Among 12 crystals with the half-Heusler structure, you look for a density of 10.1 g/cm³, with a tolerance of 0.2 g/cm³. The calculations run one by one in VASP 6.6.1 with LAK.

You start from the known mean atomic masses of the candidates, listed below.

| candidate | mean atomic mass (u) |
|---|---|
| HfNiSi | 88 |
| MgPtSb | 114 |
| HfPdSn | 135 |
| TiNiSb | 76 |
| TiPtGe | 105 |
| MgCuSb | 70 |
| TiNiSi | 45 |
| TaRuBi | 164 |
| TiPtSn | 121 |
| CaHF | 20 |
| TiPtSi | 90 |
| NiSiGe | 53 |

Among crystals with the half-Heusler structure, those with a higher mean atomic mass mostly have a higher density in earlier results, and this guides our choice.

1. You start with TiPtSi, which gives 8.7 g/cm³.
2. That is too low, so the next candidate has a higher mean atomic mass: MgPtSb, with 114 u. It gives 8.9 g/cm³.
3. Too low, so you choose HfPdSn, whose mean atomic mass is higher at 135 u. The calculation gives 10.2 g/cm³.

The value is close enough to 10.1 g/cm³, so this crystal is the answer.